Goal: find the biaxial strain in the (110) plane at which the mean nearest-neighbour distance of SiO2 (rutile) equals 1.7738 Å to within 0.0004 Å. Method: BKS calculations in LAMMPS 22 Jul 2025. For this question, the set of allowed settings is fixed: 0, +1, +2 and +3 %.

The first run, at 0 %, gives 1.7543 Å. At this point the result is too low. It is known that stretching a crystal usually moves its atoms apart. Applying this, the next setting is +1 %, and the run gives 1.7652 Å. A straight line through the last two runs reaches the target at about +1.8 %. The nearest available setting is +2 %, and it gives 1.7729 Å. Continuing in the same direction, we run at +3 %. The result is 1.7739 Å. This lies within the tolerance around the target, and the search is complete after four runs.